### The minimum direct gap of crystals of space group R32 and the search for a wanted value

Which of 9 crystals of space group R32 has a minimum direct gap of 2.687 eV, within 0.100 eV? Calculations with LDA in VASP answer this, one candidate at a time. The crystal structures used here had been relaxed beforehand with PBEsol.

For guidance we have the mean atomic mass of each candidate, which is known in advance and given in the following table.

| candidate | mean atomic mass (u) |
|---|---|
| BaZrAl2O6 | 38 |
| ZnSnO3 | 46 |
| CaZrAl2O6 | 28 |
| LaLuSc2O6 | 50 |
| ScInO3 | 42 |
| AlInO3 | 38 |
| RbBe2BO3F2 | 22 |
| SrZrAl2O6 | 33 |
| CdSnO3 | 56 |

Earlier results for crystals of space group R32 show that those with a higher mean atomic mass mostly have a smaller minimum direct gap. This guides the choice among the candidates.

Taking RbBe2BO3F2 as the first candidate, we obtain a minimum direct gap of 5.818 eV.

To bring the result down, a crystal with a higher mean atomic mass is chosen, namely LaLuSc2O6 at 50 u, and it yields 3.688 eV.

The value is above the target, and the next candidate is therefore CdSnO3, whose mean atomic mass of 56 u is higher. Its result is 0.619 eV.

Taken together, the results so far and the rule that guided the search place the wanted crystal at a mean atomic mass between 50 u and 56 u. None of the candidates not yet computed falls within that interval, so the search ends here without a match. The closest result was that of LaLuSc2O6, at 3.688 eV.